**Maximum zone-centre phonon frequency without LO shift among crystals that contain oxygen**

The target is a maximum zone-centre phonon frequency without LO shift of 642 cm⁻¹, within 10 cm⁻¹, among 9 crystals that contain oxygen. Each candidate is calculated in turn with PBEsol, using the unnamed plane-wave code. Below, the candidates appear with their mean atomic mass, which is known in advance.

```
candidate             mean atomic mass (u)
ZrSeO (half-Heusler)                 62.06
Sc2Ge2O7 (C2/m)                      31.56
CuScO2 (P6_3/mmc)                    35.12
Ca2SiO4 (I4/mmm)                     24.61
Cs2Sn2O3 (R-3m)                      78.75
Na3VO4 (I-42m)                       22.99
KBaTi2O6 (Fm-3m)                     36.82
WO3 (P6/mmm)                         57.96
Ba2Ti3SnO9 (P4/mmm)                  45.40
```

In earlier results for crystals that contain oxygen, crystals whose mean atomic mass is higher mostly had a lower maximum zone-centre phonon frequency without LO shift. The search follows this rule within the family.

The first candidate is Ba2Ti3SnO9, with a maximum zone-centre phonon frequency without LO shift of 718 cm⁻¹. Too high a value calls for a higher mean atomic mass. The candidate WO3, with 57.96 u, is calculated next and gives 970 cm⁻¹. WO3 does not follow the rule of thumb: its result lies further from the target. The mean atomic mass is only part of the picture. With the result too high, Cs2Sn2O3 is chosen for its higher mean atomic mass of 78.75 u. It returns 647 cm⁻¹. This crystal matches the target of 642 cm⁻¹ and is the one that was looked for. The search ends after three runs.